Here we go through 11 crystals that contain selenium, calculating the band gap of one at a time with TASK in GPAW 26.7.0, until one reaches 3.11 eV within 0.08 eV. Before these calculations, all structures had been relaxed with r2SCAN.

We already know the mean atomic mass of all candidates. It is listed here.

| candidate | structure | mean atomic mass (u) |
|---|---|---|
| MgSe | rock salt | 51.64 |
| Zn4Te3Se | P-4m2 | 90.41 |
| Cd4Te3Se | P-4m2 | 113.93 |
| Cd2SeS | P3m1 | 83.96 |
| LiAlSe2 | R3m | 47.97 |
| Mg2ZnCd2Se2S3 | Cm | 59.29 |
| Zn2BeTeSe2 | P3m1 | 70.89 |
| Sr3Te2Se | P-6m2 | 99.51 |
| Ge2Sb2Se5 | Cm | 87.07 |
| Zr3HfSe8 | P-43m | 90.33 |
| PbSe | rock salt | 143.09 |

Among crystals that contain selenium, a higher mean atomic mass has in earlier results mostly gone with a smaller band gap, and we use this to pick the next candidate.

For MgSe, the first candidate, the band gap is 4.12 eV. The result is above the target. Next is Cd2SeS, with a higher mean atomic mass of 83.96 u, which gives 2.19 eV. From the last two results, a linear estimate suggests a mean atomic mass of about 68.55 u. We take Zn2BeTeSe2, the nearest remaining crystal at 70.89 u, and get 2.73 eV. A linear estimate from the last two results places the target near a mean atomic mass of 61.69 u. The closest remaining candidate is Mg2ZnCd2Se2S3, with 59.29 u. It gives 3.22 eV. We did not find the crystal we were looking for. The results and the guiding rule narrow the mean atomic mass down to the range from 59.29 u to 70.89 u, yet no untried candidate on our list sits inside it. Of everything computed, Mg2ZnCd2Se2S3's value of 3.22 eV came closest.